The aim was to find which of 12 crystals of space group R-3m had a density of 9.57 g/cm³, within 0.20 g/cm³. The density was calculated for one candidate at a time with PBE in the unnamed plane-wave code. The candidates, with their mean atomic mass as already known:

| candidate | mean atomic mass (u) |
|---|---|
| TiZn2AuPd4 | 100.16 |
| InAlN2 | 42.45 |
| MgZn3Se4 | 67.04 |
| Na4CrPtF12 | 31.50 |
| CoAg | 83.40 |
| AlAgTe2 | 97.51 |
| MgTl2As2 | 116.58 |
| MgZn3S4 | 43.59 |
| Li2Pd3SN8 | 34.09 |
| Ge2C3 | 36.26 |
| Al2RuB6 | 24.43 |
| MgZn3O4 | 35.56 |

For crystals of space group R-3m, a higher mean atomic mass had mostly gone with a higher density in earlier results, and this was used to decide which candidate to try.

The calculation for InAlN2, taken first, gave 6.58 g/cm³. Being too low, the result pointed to a higher mean atomic mass. CoAg (83.40 u) was calculated next and gave 9.49 g/cm³. The crystal sought had been found, after two runs.